The target is a mean nearest-neighbour distance of 1.290 Å for LiHO (P4/nmm), within 0.001 Å. To find the biaxial strain in the (001) plane that gives it, runs with PET-OMat-S+D3(BJ) in UPET were made. For this search, the permitted settings are -2, -1, 0, +1 and +2 % and no others.

The first run, at +1 %, gives 1.297 Å. Because stretching a crystal usually moves its atoms apart, a value that is too high calls for a move toward −1 %. The run there gives 1.290 Å. With this, the search is complete after two runs.